**Formation energy across crystals of space group Pmm2 that contain ruthenium: a targeted search**

Target: a formation energy of −0.78 eV/atom ± 0.04 eV/atom. Candidates: 11 crystals of space group Pmm2 that contain ruthenium. Method: PBEsol, VASP, one candidate per run. The candidates with their known mean atomic mass are as follows.

```
candidate    mean atomic mass (u)
PtRu3                      124.57
CoNiRu                      72.90
NbRuN2                      55.50
TiCoIrRuSi8                 52.06
CoCuRu2                     81.15
RhRu3                      101.53
Al6Ni3Rh2Ru                 53.74
Al4Ni2IrRu                  64.83
TiNbAl2Ru4                  74.88
Al5Ni2AgRu                  51.25
Ba2TiRuO6                   51.96
```

For crystals of space group Pmm2 that contain ruthenium, previous results show that the formation energy is mostly higher where the mean atomic mass is higher. The next candidate is chosen with this in mind.

The calculation of TiNbAl2Ru4, as first candidate, yields −0.39 eV/atom.

This is too high, so a crystal with a lower mean atomic mass is taken next: Al4Ni2IrRu, with 64.83 u. It gives −0.75 eV/atom.

Al4Ni2IrRu meets the target of −0.78 eV/atom with −0.75 eV/atom, after two runs.